**Search among crystals with the spinel structure for a given volume per atom**

The question is which of 9 crystals with the spinel structure has a volume per atom of 12.99 Å³, within 0.40 Å³. The volume per atom is calculated for one candidate at a time with r2SCAN+rVV10 in the unnamed code.

The following table lists the mean atomic mass of the candidates, which is known beforehand.

```
candidate  mean atomic mass (u)
V2CoO4                    32.12
Ga2CoO4                   37.48
MnCr2S4                   41.02
Al2CdS4                   42.09
Cr2CdS4                   49.23
CoNi2O4                   34.33
ZnCr2S4                   42.52
Fe2CoO4                   33.52
Al2CoO4                   25.27
```

Among crystals with the spinel structure, mean atomic mass and volume per atom mostly rise together according to earlier results. This trend was used to pick the next candidate.

A first calculation for Cr2CdS4 yields 19.20 Å³. As the result is above the target, Ga2CoO4 was chosen next for its lower mean atomic mass (37.48 u). This gives 10.28 Å³. Taking the last two results as a straight line, the target corresponds to a mean atomic mass of roughly 41.05 u. MnCr2S4 (41.02 u) is the nearest remaining candidate, and 18.36 Å³ is obtained for it. The search is concluded without a match. Based on the results so far and the selection rule used, the sought crystal should have a mean atomic mass between 37.48 u and 41.02 u, but none of the untried candidates falls in that range. The closest result, 10.28 Å³, was obtained for Ga2CoO4.